This example shows how to search for the biaxial strain in the (001) plane that brings the in-plane stress of ZrTiO4 (Cmmm) to 1.5 GPa, within 0.4 GPa. Each run is a PET-OMAD-S+D3(BJ) calculation in UPET 0.3.1. We are limited to a fixed set of settings here, namely -1, -0.5, +0.5 and +1 %, so no other values can be chosen.

Our first calculation is at -0.5 %. The result is -1.9 GPa. With the value currently too low, we can use the fact that more stretching needs more tensile stress. This points us to +1 %, which gives 3.4 GPa. A straight line through the last two runs reaches the target at about +0.46 %. The nearest setting available is +0.5 %, which gives 1.7 GPa. This is near enough to 1.5 GPa, so we stop after three runs.